The task is to find the share of O replaced by S at which the mean nearest-neighbour distance of ZnAg2SiO4 (Pc) reaches 2.26 Å, within 0.02 Å. This is answered by calculations with r2SCAN in VASP 6.6.1. The settings for which runs can be made are limited to 0, 25, 62.5, 87.5 and 100 %. Values between or beyond these cannot be calculated.

The initial calculation at 62.5 % yields 2.02 Å. This value is too low. Since a single run does not show in which direction to move, a second run is made at 0 %. It gives 1.85 Å. The result moved away from the target. The next run is therefore made at 87.5 %, on the other side, and gives 2.16 Å. The result moved toward the target without reaching it, so 100 %, further on, is tried next. The result is 2.26 Å. This is within the tolerance, and the search ends here.